Among 14 crystals of four elements, which reaches an elastic constant C11 of 102.87 GPa to within 10.00 GPa? Calculations with GPAW 26.7.0 at the PBEsol level, one crystal at a time, decide it. The mean nearest-neighbour distance of each candidate is known from earlier calculations and listed below.

| candidate | mean nearest-neighbour distance (Å) |
|---|---|
| CuAgBi2O4 (P-6m2) | 2.04 |
| AlIn2AsP2 (I-4m2) | 2.48 |
| TiVIrMo (F-43m) | 2.64 |
| HfInFeCo (F-43m) | 2.66 |
| NaMgCuTe2 (P-4m2) | 2.81 |
| Zn4TeSeS2 (P3m1) | 2.38 |
| MgCdHgTe3 (P3m1) | 2.80 |
| Na2Ag2TeSe (P4mm) | 2.88 |
| Cs2TaNbO6 (P4/mmm) | 2.22 |
| Mg2AlCuS4 (I-42m) | 2.32 |
| Zr2HfPb3O9 (P3m1) | 2.10 |
| Ba2TiPbO6 (P4mm) | 2.14 |
| GeSnSeS (P3m1) | 2.65 |
| AlCd2AgS4 (I-42m) | 2.36 |

Following earlier results for crystals of four elements, in which a larger mean nearest-neighbour distance mostly came with a lower elastic constant C11, the choice is made accordingly.

For Zr2HfPb3O9, the first candidate, the result is 240.98 GPa.

Above the target, hence Zn4TeSeS2 next, whose mean nearest-neighbour distance of 2.38 Å is larger. Result: 106.49 GPa.

The target, 102.87 GPa, is met within tolerance, so the search ends with this crystal after two runs.